The question was at which biaxial strain in the (100) plane the strain normal to the plane of NbCr2WN2 (P4/nmm) comes to -0.5 %, within 0.1 %. We answered it with r2SCAN calculations in the unnamed plane-wave code. Calculations are available only at -1.5, -0.75, +0.75 and +1.5 %.

The starting point was -1.5 %, which gave 1.2 %. So far the result is too high. It is known that a crystal that is stretched in a plane usually gets thinner across it. The search therefore moves to +0.75 %. There the value is -0.5 %. This lies within the tolerance of the target value. No further runs are needed.